Screening crystals that contain phosphorus for a target density of states near the Fermi level

Which of 13 crystals that contain phosphorus reaches a density of states near the Fermi level of 0.249 states/eV per atom, within 0.010 states/eV per atom? r2SCAN calculations in VASP 6.6.1 test one candidate at a time. The geometries used here were relaxed with PBE+D3(BJ) beforehand.

Known mean atomic mass of the candidates:

| candidate | mean atomic mass (u) |
|---|---|
| GaB3P2N2 (P3m1) | 24 |
| MgCuPCl (R3m) | 39 |
| AlP3N4 (Pmm2) | 22 |
| AlPN2 (P-6m2) | 21 |
| AlB3P2N2 (P3m1) | 19 |
| TiPTe3 (R-3) | 92 |
| TiPSe3 (R-3) | 63 |
| SnBi2P2I2 (R3m) | 122 |
| Ta2AsPS6 (Cm) | 66 |
| MgMnPCl (R3m) | 36 |
| TiPS3 (R-3) | 35 |
| ScNbPS2 (R3m) | 47 |
| WP2 (I4/mmm) | 82 |

Since a higher mean atomic mass has mostly meant a higher density of states near the Fermi level for crystals that contain phosphorus in earlier results, the next candidate is picked by its mean atomic mass.

1. First up is ScNbPS2, at 0.434 states/eV per atom.
2. To come down, the next choice is AlB3P2N2, whose mean atomic mass of 19 u is lower. It gives 0.214 states/eV per atom.
3. The result is too low. Next comes GaB3P2N2, whose mean atomic mass is higher (24 u). It gives 0.204 states/eV per atom.
4. Moving away from the target, GaB3P2N2 shows that mean atomic mass is not the only factor. The search goes on. Since the result falls short of the target, the next candidate is chosen with a higher mean atomic mass. This is MgMnPCl, with a mean atomic mass of 36 u, and its calculation yields 0.293 states/eV per atom.
5. The linear estimate from the last two results is a mean atomic mass of about 30 u. The closest remaining candidate is TiPS3, at 35 u: 0.244 states/eV per atom.

That matches the target of 0.249 states/eV per atom, so this is the crystal sought, found after five runs.